This search looks for the pressure at which Cu6PtIr3 (P-6m2) reaches a change in volume per atom of -1.7 %, within 0.1 %. I ran the calculations with PBEsol in the unnamed plane-wave code. Only the settings 2, 4, 6 and 8 GPa are open to me for calculations.

I began with a run at 6 GPa, which gave -2.4 %.

The value is below the target. To find the direction, I tried 4 GPa, which gave -1.7 %.

The result lies within the tolerance of the target, so no further runs are needed.